Which of 10 crystals of space group I4/mmm has a density of 8.4 g/cm³, within 0.4 g/cm³? Density is calculated for one candidate at a time with PBEsol in VASP. Mean atomic mass of the candidates, known in advance:

| candidate | mean atomic mass (u) |
|---|---|
| NbGe2 | 79.39 |
| Mn2CoNi12Pd | 61.22 |
| BaCdSb2 | 123.31 |
| Zr4GeO10 | 39.83 |
| C | 12.01 |
| Pt8Si3Ge | 143.13 |
| GdRu2Si2 | 83.11 |
| Ta3NbRu4 | 130.00 |
| Sr2Zn3As2O2 | 61.47 |
| Hf2Hg | 185.86 |

The choice of the next candidate follows a trend seen in earlier results for crystals of space group I4/mmm: a higher mean atomic mass mostly comes with a higher density.

1. C is calculated first. Result: 3.4 g/cm³.
2. This is too low, so a crystal with a higher mean atomic mass is next: NbGe2, with 79.39 u. It gives 8.3 g/cm³.

With 8.3 g/cm³, NbGe2 meets the target of 8.4 g/cm³ after two runs.